Searching crystals that contain germanium for a target effective hole mass

The question is which of 12 crystals that contain germanium has an effective hole mass of 1.875 mₑ. A tolerance of 0.070 mₑ is allowed. Each candidate is calculated one at a time with PBE in GPAW. Each candidate's band gap was calculated before. The values are listed here.

```
candidate     structure  band gap (eV)
MgV2GeO8           Amm2            0.8
Zn4SiGeSn2N8         P1            1.1
KNaGeAs2           Ima2            0.7
Si3Ge                P3            0.4
Al4SiGeS10       Pmn2_1            1.9
Si2Ge             I-4m2            0.6
Cs2GePbCl6       P4/mmm            1.4
HfSi2GeO8         I-4m2            1.3
HfGe3F10           Pmmm            2.7
Si4GeSn           I-4m2            0.3
TlGeI3           P2_1/m            1.9
TiGeO3             Amm2            2.1
```

For crystals that contain germanium, band gaps and effective hole masses mostly rise together in earlier results. So a larger band gap points to a larger effective hole mass. The choice follows this rule.

The first candidate is TiGeO3. Its effective hole mass comes out as 0.767 mₑ. Too low. The next candidate needs a larger band gap. We take HfGe3F10, at 2.7 eV. The result is 1.842 mₑ. The result meets 1.875 mₑ. So this crystal is the answer.